Our question: among 9 crystals that contain copper, which one has a density of 8.20 g/cm³, to within 0.10 g/cm³? Each candidate is calculated separately with TM in VASP. The table below gives the mean atomic mass of each candidate, which we know beforehand.

```
candidate         structure  mean atomic mass (u)
Al2Cu                I4/mcm                    39
Zn2GaCuS4             I-42m                    49
HfCu2P2               P-3m1                    74
Cu2PbO2            I4_1/amd                    73
CuPd              CsCl type                    85
YCuO3      cubic perovskite                    40
Cu3PSe4               P-43m                    67
Ga2CuPSe2             I-4m2                    65
CuPdO2                 R-3m                    50
```

Among crystals that contain copper, earlier results show that the density is mostly higher when the mean atomic mass is higher. This guides our choice of candidate.

Starting with Al2Cu, we get a density of 4.57 g/cm³.

To bring the value up toward the target, we try Cu3PSe4, with a higher mean atomic mass of 67 u. The result is 5.53 g/cm³.

Too low. The next candidate should have a higher mean atomic mass, so we take CuPd, at 85 u, and get 10.82 g/cm³.

From a linear estimate through the last two points, the target lay near a mean atomic mass of 76 u. The nearest candidate left was HfCu2P2, with 74 u. Its result was 8.25 g/cm³.

This crystal matches the target closely enough, and the search is complete.